The question taken up next concerns Ca2ZrTiO6 (P4/mmm): which pressure gives it a volume per atom of 12.325 Å³, to within 0.030 Å³? It is settled by calculations with PBEsol in VASP. Calculations are available at 0, 2, 4 and 8 GPa and at no other settings.

The search opens with a run at 2 GPa, which gives 12.435 Å³.
So far the result is too high. It is known that pressure lowers the volume per atom, and this points the search toward 8 GPa. The value there is 12.061 Å³.
According to a straight line through the two most recent results, the target lies at about 3.8 GPa. Since the nearest setting available is 4 GPa, the next run is made there and gives 12.304 Å³.
Since this falls within the tolerance, the search is complete.